Using PET-MAD-S 1.6 in UPET, we searched for the strain along [001] under uniaxial stress that brings the volume per atom of HfO2 (Pca2_1) to 11.037 Å³, with a tolerance of 0.010 Å³. The calculations could only be carried out at -4.5, -3, -1.5 and 0 %, so the answer has to be read from these settings.

The search opened with a run at 0 %, which gave 11.141 Å³. The value obtained so far was too high, and since stretching a crystal usually gives it more volume, the search moved to −3 %, which gave 10.946 Å³.

Following a straight line through the previous two results, we expected to meet the target at about −1.6 %. The closest available setting, −1.5 %, gave 11.043 Å³. Since this is within the tolerance, the search was complete.